**Screening films with (001) faces that contain oxygen for a target ionisation energy**

Problem: which of 12 films with (001) faces that contain oxygen has an ionisation energy of 5.934 eV, within 0.100 eV? The ionisation energy is calculated for one candidate at a time with r2SCAN in the unnamed plane-wave code. The mean nearest-neighbour distance of each candidate is known from earlier calculations and is listed in the table below.

| candidate | crystal structure | film | mean nearest-neighbour distance (Å) |
|---|---|---|---|
| PbSeO3(001) | P2_1/m | 6.4 Å | 1.8536 |
| La5Bi5Se2O18(001) | – | 10 Å, Se at the surface | 2.1703 |
| ZrTiO4(001) | P2/c | 7.6 Å | 1.9243 |
| ZnMoO4(001) | P2/c | 4.9 Å | 1.7876 |
| SrMoO4(001) | I4_1/a | 12.2 Å | 1.9018 |
| GaBiO3(001) | Pcca | 5.0 Å | 2.0292 |
| Mg2ZnO3(001) | Immm | 9.1 Å | 2.0279 |
| Nb2Cu3O8(001) | P-1 | 11.5 Å | 1.8810 |
| BaO(001) | rock salt | 11.0 Å | 2.5766 |
| HfO2(001) | Pbca | 10.1 Å | 2.0293 |
| GaInO3(001) | C2/m | 17.7 Å | 1.8916 |
| TiO2(001) | I4_1/amd | 9.6 Å | 1.9313 |

For films with (001) faces that contain oxygen, a larger mean nearest-neighbour distance mostly goes with a lower ionisation energy, as earlier results show. We use this to choose.

1. The first candidate is SrMoO4(001), whose ionisation energy comes out as 7.407 eV.
2. To bring the result down, the search picks a crystal with a larger mean nearest-neighbour distance: La5Bi5Se2O18(001) (2.1703 Å). It gives 5.943 eV.

The search ends with La5Bi5Se2O18(001) at 5.943 eV, after two runs.